Our question concerns Mg2TiSiO6 (R3): for which biaxial strain in the (10-10) plane is its mean nearest-neighbour distance equal to 1.859 Å, within a tolerance of 0.002 Å? We answer it by calculation, using VASP with PBE. It should be kept in mind that runs are possible at -1.6, -0.8, 0, +0.8 and +1.6 % and at no other settings.

Our starting point is +1.6 %, which gives 1.877 Å. The value so far is too high. We know that stretching a crystal usually moves its atoms apart, so the next setting to try is +0.8 %. It gives 1.875 Å. We are still short of the target, although the direction is right. We therefore proceed to -0.8 % and find 1.864 Å. A straight line through the last two results reaches the target at about -1.53 %. The nearest available setting is -1.6 %, which gives 1.856 Å. No available setting gives a result within the tolerance. The neighbouring settings -1.6 % and -0.8 % give results on either side of the target of 1.859 Å, yet both miss it. Of these, -1.6 % comes closest, with 1.856 Å. Interpolating linearly between them, we would expect the target at about -1.30 %.